This section describes how I searched for the biaxial strain in the (001) plane at which the volume per atom of ScN (rock salt) equals 11.18 Å³ within 0.03 Å³, with calculations at the PBEsol level in the unnamed code. Only 0, +0.75, +1.5 and +2.25 % can be used as settings.

At 0 %, the first calculation yields 11.13 Å³.

I found the value to be too low. As stretching a crystal usually gives it more volume, the next setting to try was +0.75 %, and it gave 11.26 Å³.

The neighbouring settings 0 % and +0.75 % give results on either side of the target of 11.18 Å³, and no setting between them is available. Neither result lies within the tolerance. The closest is 0 %, with 11.13 Å³, and a straight line through both results meets the target near +0.29 %.